The question is which of 12 crystals that contain hafnium comes within 0.090 eV/atom of a formation energy of -1.914 eV/atom. Calculations with PBEsol in VASP check one candidate at a time. The mean nearest-neighbour distance of each candidate is known from earlier calculations and appears below.

```
candidate,structure,mean nearest-neighbour distance (Å)
ZrHfGe2O8,I-4m2,1.8109
Zr2HfSi3N8,P1,1.8071
ZrHfNiSi2,I-4m2,2.5122
Ba2HfTe4,I4/mmm,2.9527
HfPt4Ge,P-6m2,2.6321
HfV4C3,P6_3/mmc,2.1358
HfZn2PbO6,R3,2.0195
HfTa2C3,Cmmm,2.2323
HfTiW2Mo2,Imm2,2.7741
HfTi3N4,P-6m2,2.1354
Sr4ZrHf2TiO12,P4/m,2.1308
HfMo3N4,C2/m,2.1677
```

The choice follows a trend seen in earlier results for crystals that contain hafnium. Those with a larger mean nearest-neighbour distance mostly have a higher formation energy.

The first candidate is HfTa2C3, with a formation energy of -0.810 eV/atom. The result exceeds the target. We move to a smaller mean nearest-neighbour distance and pick ZrHfGe2O8 (1.8109 Å), which gives -2.690 eV/atom. A straight line through the last two results puts the target at a mean nearest-neighbour distance of about 1.9848 Å. Of the remaining candidates, HfZn2PbO6 comes closest (2.0195 Å) and gives -1.917 eV/atom. This crystal meets the target of -1.914 eV/atom. The search ends after three runs.